Which biaxial strain in the (0001) plane gives ZnHgSn2O6 (R3) the wanted volume per atom

To find the biaxial strain in the (0001) plane at which the volume per atom of ZnHgSn2O6 (R3) is 13.11 Å³, within 0.03 Å³, I ran a series of calculations with optB88-vdW in CP2K. Runs are possible only at -1.2, 0, +1.2 and +2.4 %, so that is the set of settings to choose from.

To begin with I tried 0 %, which gave 12.95 Å³. The value so far was too low, and since stretching a crystal usually gives it more volume, the next setting had to lie on the side that corrects this. I chose +1.2 %, which gave 13.11 Å³. Since this lies within the tolerance, the search was complete after two runs.